Search for a target band gap among sheets that contain hafnium

Which of 13 sheets that contain hafnium has a band gap of 1.27 eV, within 0.10 eV? To answer this, the band gap is computed for each candidate in turn, with PBEsol in VASP 6.6.1. Values of mean nearest-neighbour distance from earlier calculations are available for all candidates and are given below.

| candidate | mean nearest-neighbour distance (Å) |
|---|---|
| Hf4PtSnS12 | 2.4606 |
| HfSnO3 | 2.0897 |
| HfSnO4 | 2.0884 |
| ZrHf4TiS12 | 2.4878 |
| ZrHfSnSe2S4 | 2.5410 |
| HfSe3 | 2.5433 |
| HfSnSe4 | 2.6719 |
| HfPbTe2S2 | 2.6527 |
| HfSnS4 | 2.5367 |
| ZrHf4Se10 | 2.6546 |
| HfTaSe2S2 | 2.5148 |
| HfNbSe4 | 2.6076 |
| Hf4SnSe10 | 2.6426 |

The choice was guided by a trend found in earlier results for sheets that contain hafnium: where the mean nearest-neighbour distance is larger, the band gap is mostly smaller.

ZrHf4TiS12 is calculated first and gives 0.72 eV. To raise the result, a candidate with a smaller mean nearest-neighbour distance is selected: Hf4PtSnS12 (2.4606 Å), giving 1.29 eV. As the result lies within the tolerance, the search ended with this crystal.